Selecting one of the crystals that contain antimony by its shear modulus

Among 15 crystals that contain antimony, the aim is to find one whose shear modulus is 24 GPa, within 1 GPa. Each candidate is calculated in turn with PET-OMat-S using UPET.

The following values of mean nearest-neighbour distance come from earlier calculations on the candidates.

\begin{tabular}{lr}
\hline
candidate & mean nearest-neighbour distance (Å) \\
\hline
Ni4CuAgSnSb (I-4m2) & 2.59 \\
LaTi2SbO6 (R3) & 2.07 \\
In4Sb2PN (R3m) & 2.54 \\
Ga2Pt3Sb2 (C2/m) & 2.59 \\
AlGa3Sb2As2 (Fmm2) & 2.56 \\
Cs4Sb3P3 (Cm) & 2.95 \\
Al2In3Sb4N (R3m) & 2.59 \\
Ga5In3Sb8 (I-4m2) & 2.74 \\
Al4SbAs2P (P-42m) & 2.47 \\
AlGa2InSb4 (Pm) & 2.71 \\
Bi2SbTe3 (P-3m1) & 3.21 \\
CdGeSbN (P3m1) & 2.18 \\
AlGaIn2Sb2As2 (Pmm2) & 2.62 \\
Al2Ga2Sb3P (Cmm2) & 2.54 \\
BiSb3Te5Se (Cm) & 3.00 \\
\hline
\end{tabular}

Among crystals that contain antimony, a larger mean nearest-neighbour distance has mostly gone with a lower shear modulus in earlier results, and the search uses this as a guide.

First, BiSb3Te5Se is calculated. Its shear modulus is 7 GPa. Since the value is too low, the search turns to a smaller mean nearest-neighbour distance, choosing Ni4CuAgSnSb (2.59 Å). It gives 33 GPa. A linear estimate places the target at a mean nearest-neighbour distance of about 2.73 Å. The nearest candidate still available is Ga5In3Sb8, with 2.74 Å, and its result is 22 GPa. On a straight line through the two latest results, the target corresponds to a mean nearest-neighbour distance near 2.71 Å. Next is AlGa2InSb4, the closest of those left at 2.71 Å. It gives 24 GPa. That matches the target of 24 GPa, and the search stops with this crystal.